**Crystals that contain tantalum screened for density of states near the Fermi level**

Which of 11 crystals that contain tantalum has a density of states near the Fermi level of 0.343 states/eV per atom within 0.010 states/eV per atom? Candidates are calculated one after the other with PBEsol in CP2K. The calculations were performed on structures previously relaxed with r2SCAN.

Known values of the mean atomic mass for all candidates are given in the following table.

```
candidate  structure  mean atomic mass (u)
HfTa2Si6        C222                    79
Ta2ReMoP4       P3m1                    96
Ta3WSi2         Fmm2                   130
Ta3NbC4         C2/m                    85
MgTaN2        P4/mmm                    58
TiTa2W2C5     I4/mmm                    84
Ta2VN3         P-6m2                    76
TaAl            Cmmm                   104
TaCrMo2P4       Pmm2                    69
Sr2ZrTaO6       I4/m                    54
Ta2CN         Cmc2_1                    97
```

Earlier results for crystals that contain tantalum show that those with a higher mean atomic mass mostly have a higher density of states near the Fermi level. This guides the choice of candidates.

1. First run: HfTa2Si6, with a density of states near the Fermi level of 0.206 states/eV per atom.
2. Since the value is below the target, Ta2ReMoP4 is chosen next for its higher mean atomic mass of 96 u. It yields 0.414 states/eV per atom.
3. The linear estimate is a mean atomic mass of about 90 u. Among the candidates not yet calculated, Ta3NbC4 is closest with 85 u. It gives 0.332 states/eV per atom.

Search status: closed, no match. Expected mean atomic mass of the wanted crystal: 85 u to 96 u, as inferred from the completed runs and the search rule. Untried candidates in this interval: none. Closest result: Ta3NbC4, with 0.332 states/eV per atom.